The task: find the share of S replaced by Se that gives ZrS2 (single layer) an ionisation energy of 5.84 eV, within 0.04 eV. We calculate with PBE in GPAW 26.7.0. The runs exist for 0, 25, 50, 75 and 100 %, and for no other settings.

The search starts at 0 %, with a result of 6.46 eV.

The first run used a setting at one end of the range and gave a value that is too high. Only settings on one side remain. The next run therefore uses 50 %, which gives 5.86 eV.

That is close enough to 5.84 eV, and we stop here after two runs.